## Searching among films with (010) faces for a given surface energy

The task is to find which of 8 films with (010) faces has a surface energy of 1.03 J/m², within 0.10 J/m². The surface energy is calculated for one candidate at a time, with PBEsol in VASP. From earlier calculations, the mean nearest-neighbour distance of each candidate is already known, and the values are listed below.

| candidate | crystal structure | film | mean nearest-neighbour distance (Å) |
|---|---|---|---|
| Ga4InSb4P(010) | Cm | 6.4 Å | 2.550 |
| Ta3CN2(010) | Amm2 | 9.0 Å | 2.037 |
| W6C5(010) | C2/m | 4.6 Å | 2.122 |
| InAlN2(010) | Pna2_1 | 10.0 Å | 1.918 |
| CoReP(010) | Pnma | 3.8 Å | 2.213 |
| In3Sb2P(010) | Imm2 | 13.4 Å | 2.642 |
| SrCaSi(010) | Pnma | 4.9 Å | 2.929 |
| HgPb3Te3Se(010) | Amm2 | 12.1 Å | 2.845 |

Within films with (010) faces, those with a larger mean nearest-neighbour distance have in earlier results mostly shown a lower surface energy, so the mean nearest-neighbour distance serves as a guide when choosing among the candidates.

The first candidate is CoReP(010), whose surface energy comes out at 2.44 J/m².

The result is too high, so we pick In3Sb2P(010), which has a larger mean nearest-neighbour distance of 2.642 Å. Its calculation gives 0.44 J/m².

On a straight line through the last two points, the target corresponds to a mean nearest-neighbour distance of about 2.515 Å. We therefore take Ga4InSb4P(010), whose mean nearest-neighbour distance of 2.550 Å is the closest left, and obtain 0.56 J/m².

After three runs, the search stops without finding the crystal it was meant to find. The rule behind the search and the values obtained so far place the wanted mean nearest-neighbour distance between 2.213 Å and 2.550 Å, but no remaining candidate has a mean nearest-neighbour distance in that range. Of the crystals computed, Ga4InSb4P(010) came closest, with 0.56 J/m².